The task: find the share of Te replaced by S at which ZnCdTeSe (R3m) has a mean nearest-neighbour distance of 2.49 Å, within 0.01 Å. We calculate with PBEsol in GPAW. We treat the settings as a discrete list: 0, 33.3, 66.7 and 100 %. A run at any value outside this list is not possible.

A first calculation at 0 % gives 2.53 Å. Our first choice is the setting at one end of the range, and the result is too high. Only one side is left to search. We continue with 33.3 %, which gives 2.48 Å.

This is within the tolerance, so the search stops here. Between the runs, an interpolation places exactly 2.49 Å at about 26.6 %.